For Mg2GeSnO6 (R3), I need the strain along [11-20] under uniaxial stress that brings the band gap to 3.023 eV, within 0.008 eV. The runs use revPBE+D3 in SIESTA. The geometries come from an earlier PBE relaxation. I have no settings other than -1, 0, +1 and +2 % to work with.

I start at -1 %. It gives 3.060 eV. Since the first run sat at an extreme setting and gave too high a value, only one direction is left to search. The next run used +1 %. It gave 2.963 eV. The last two points, joined by a straight line, put the target near -0.2 %. Closest available: 0 %. It gives 3.027 eV. This result is within the tolerance, so no further runs are needed.